**Finding the share of Ga replaced by In that gives Al5Ga3Sb4As4 (Cm) a chosen formation energy**

The formation energy of Al5Ga3Sb4As4 (Cm) depends on the share of Ga replaced by In. We look for the share of Ga replaced by In that gives -0.193 eV/atom, within 0.001 eV/atom. For this we run HSE06 calculations in VASP. The calculations can be done only at 0, 33.3, 66.7 and 100 %.

A first run at 0 % gives -0.214 eV/atom.

The first run was made at an extreme setting. Its result was too low. That leaves only the settings on one side. The next choice is 33.3 %, which gives -0.202 eV/atom.

The last two runs give a linear estimate of about 58 %. The nearest available setting is 66.7 %. There we get -0.197 eV/atom.

Draw a straight line through the last two results. It meets the target near 93 %. The closest setting we can use is 100 %, which gives -0.193 eV/atom.

The value lies within the tolerance. We stop after four runs.